Band gap across crystals that contain boron: finding a suitable candidate

Using PBE+D3(BJ) in Quantum ESPRESSO, we calculate the band gap of 15 crystals that contain boron one by one until we find a value within 0.04 eV of 0.41 eV. Keep in mind that the geometries come from an earlier relaxation with PBEsol.

The mean atomic mass is already known for every candidate and is listed below.

```
candidate,structure,mean atomic mass (u)
B2PN,P-4m2,16.65
Al3Ga2BAs6,P31m,56.73
B4AsPN2,P-42m,22.14
B8P3N5,Cm,15.59
LiBTeSe,Pmm2,56.08
Al3GaInBP6,Cm,38.51
BN,wurtzite,12.41
AlBAs2,P3m1,46.91
Al3InB2P6,Cm,33.60
B4P3N,P6_3mc,18.77
B4PN3,Pmm2,14.53
AlB5As2P4,Cm,29.56
InBAsP,Pmn2_1,57.88
GaB3Sb2As2,P3m1,61.94
LiBTeS,Pmm2,44.35
```

For crystals that contain boron, previous results indicate that the band gap mostly falls as the mean atomic mass rises: a higher mean atomic mass tends to mean a smaller band gap. The choice of candidate follows this trend.

We start with B4AsPN2. It gives 0.00 eV. The result falls short, so we pick B2PN, with a lower mean atomic mass of 16.65 u. Its result is 0.43 eV. That meets the requirement, and this crystal is the one the search was after. The search took two runs.